Calculations with rev-vdW-DF2 in VASP 6.6.1 are used to find the pressure at which VMoS4 (P-6m2) has a maximum atomic spin moment of 0.68 μB, to within 0.01 μB. No settings other than 0, 0.5, 1, 1.5 and 2 GPa were considered in the runs.

Starting at 1.5 GPa, a value of 0.61 μB is obtained. The value falls short of the target, but the direction of change cannot be told from a single run. A further run at 2 GPa gives 0.58 μB.

A straight line through the last two runs reaches the target at about 0.33 GPa. The nearest available setting, 0.5 GPa, gives 0.65 μB. The target is estimated at about -0.14 GPa by a straight line through the last two points. A run at 0 GPa, the nearest available setting, gives 0.67 μB. This result lies within the tolerance, so no further runs are made.